This section searches 12 crystals of space group I-42m for a minimum direct gap of 2.32 eV, with a tolerance of 0.20 eV. The minimum direct gap of each candidate is computed in turn with VASP at the r2SCAN+D3(BJ) level.

The table lists the mean atomic mass of the candidates, which is already available.

| candidate | mean atomic mass (u) |
|---|---|
| Si3GeO8 | 23.74 |
| Cu2WS4 | 62.74 |
| Cu2HgSiTe4 | 108.27 |
| RbAg2PS4 | 57.55 |
| Ag2HgSiTe4 | 119.35 |
| Si3GeS8 | 34.45 |
| NaAg2PS4 | 49.74 |
| AlPO4 | 20.33 |
| LiAg2PS4 | 47.74 |
| ZnGa2S4 | 47.58 |
| KAg2PS4 | 51.76 |
| CsAg2PS4 | 63.48 |

For crystals of space group I-42m, earlier results indicate that the minimum direct gap is mostly smaller when the mean atomic mass is higher. This rule guided the next choice. Starting with ZnGa2S4, the calculated minimum direct gap is 2.56 eV. The value is above the target, and KAg2PS4, with a higher mean atomic mass of 51.76 u, is tried next. It gives 1.94 eV. Since the value is too low, the next candidate should have a lower mean atomic mass. LiAg2PS4 (47.74 u) is chosen and gives 2.16 eV. This crystal is therefore the one that was looked for.